Determination of the pressure at which BN (P-6m2) attains a target density

Calculations with GFN1-xTB in tblite were used to establish the pressure at which BN (P-6m2) attained a density of 2.24 g/cm³, with a tolerance of 0.02 g/cm³. The grid of settings comprised 0, 1.5, 3 and 6 GPa only.

The first run, at 1.5 GPa, gave 2.42 g/cm³. Because pressure raises the density, and the result up to that point was too high, 0 GPa was chosen next. It gave 2.23 g/cm³. This lay close enough to the target of 2.24 g/cm³, and the search stopped after two runs.